## Share of W replaced by Mo needed to reach a target lattice parameter a in W2Te3Se (single layer)

The task is to find the share of W replaced by Mo at which W2Te3Se (single layer) has a lattice parameter a of 3.3884 Å, to within 0.0010 Å. The calculations use PBEsol in GPAW 26.7.0. The runs were limited to 0, 25, 50, 75 and 100 %, and any answer has to be chosen from among these settings.

Run one is made at 75 %. It gives 3.3770 Å. Too low so far. A second point is needed to see the direction, and the run at 25 % gives 3.3881 Å. Since this lies within the tolerance, the search is finished.